The goal is a minimum direct gap of 0.381 eV, within 0.040 eV, among 12 sheets that contain selenium. The candidates are calculated one by one with rev-vdW-DF2 in VASP 6.6.1.

The table below collects the mean nearest-neighbour distance for every candidate, taken from earlier calculations.

```
candidate,form,mean nearest-neighbour distance (Å)
Pt4Se7S,single layer,2.48
Zr2Se3S,single layer,2.63
W2SeS3,3 layers,2.43
Ge6Sn2Se5S3,single layer,2.53
SnSeS,5 layers,2.65
In6TeSe2S3,single layer,2.60
AlInTeSe,3 layers,2.67
HgPbSe2,single layer,2.73
PtSnP2Se6,2 layers,2.30
W2TeSe2S,single layer,2.51
ZrSeS,4 layers,2.61
Ge3SnSe4,single layer,2.58
```

To pick candidates, we rely on what earlier results for sheets that contain selenium show: those with a larger mean nearest-neighbour distance mostly have a smaller minimum direct gap.

Starting with PtSnP2Se6, the minimum direct gap is 0.826 eV. The target lies below this value. The next crystal should have a larger mean nearest-neighbour distance, and W2SeS3, at 2.43 Å, is chosen. Its result is 1.177 eV. Contrary to the rule of thumb, W2SeS3 takes us further from the target, which shows that the mean nearest-neighbour distance alone does not decide the outcome. We carry on from here. Because the result is too high, we choose SnSeS next, whose mean nearest-neighbour distance of 2.65 Å is larger. Its value is 0.596 eV. Fitting a straight line through the two most recent results gives a mean nearest-neighbour distance of about 2.73 Å, and the nearest remaining candidate, HgPbSe2 at 2.73 Å, yields 0.366 eV. With this result the search is complete, as this crystal is the one we set out to find.